## Biaxial strain in the (0001) plane as a means to set the density of ScSbTe2Se (R3m)

The aim here is to find the biaxial strain in the (0001) plane that gives ScSbTe2Se (R3m) a density of 6.150 g/cm³, within 0.010 g/cm³. All runs use PBE+D3(BJ), in the unnamed plane-wave code. Values can be obtained at -3, -2, -1 and 0 %, but not in between.

A first run is made at −1 %. The result is 6.073 g/cm³. The result so far is too low. Since stretching a crystal usually lowers its density, the next setting is −2 %. It gives 6.152 g/cm³. This meets the target of 6.150 g/cm³ within the tolerance. The search is complete. By interpolation between the runs, 6.150 g/cm³ itself would lie at about −1.97 %.